## Which of the point defects in crystals that contain oxygen has the change in volume per atom we are after

Among 13 point defects in crystals that contain oxygen, I looked for one with a change in volume per atom of 1.048 %, within 0.100 %, calculating one at a time with SevenNet-l3i5 in SevenNet.

Here is the distance to the site's neighbours for each candidate, taken from earlier calculations:

| candidate | crystal structure | defect | mean distance to neighbours (Å) |
|---|---|---|---|
| Mg3Zn5O8 | P3m1 | Ag-doped, cell of 48 atoms | 2.303 |
| Cs2Al2As2O7 | Imm2 | N-doped, cell of 26 atoms | 1.790 |
| Li2ZrWO6 | R3 | Nb-doped, cell of 40 atoms | 2.021 |
| AlGaO3 | R32 | P-doped, cell of 40 atoms | 2.199 |
| Ba2LaRuO6 | P-1 | S-doped, cell of 40 atoms | 2.318 |
| Ta2O5 | Cmmm | 25% W | 2.004 |
| MgO | R-3m | 4.17% F | 2.239 |
| CsOs2O6 | Fd-3m | C-doped, cell of 36 atoms | 1.870 |
| KLaTa2O6 | P4/mmm | F-doped, cell of 30 atoms | 2.142 |
| CaH2CClO3 | C2/m | La-doped, cell of 32 atoms | 2.565 |
| Na2Zn2O3 | P4_32_12 | N-doped, cell of 28 atoms | 1.913 |
| PbAs2O6 | P-31m | Sn-doped, cell of 27 atoms | 2.082 |
| TiNiO3 | R-3 | F-doped, cell of 40 atoms | 2.171 |

Earlier results for point defects in crystals that contain oxygen show that those with a larger distance to the site's neighbours mostly have a larger change in volume per atom as well, so I used that to guide the choice.

I started with S-doped Ba2LaRuO6, which gave 2.184 %. To bring the value down, I chose F-doped KLaTa2O6, with a smaller distance to the site's neighbours of 2.142 Å, and it gave 1.031 %. That puts it within the tolerance, so I stopped the search with this crystal.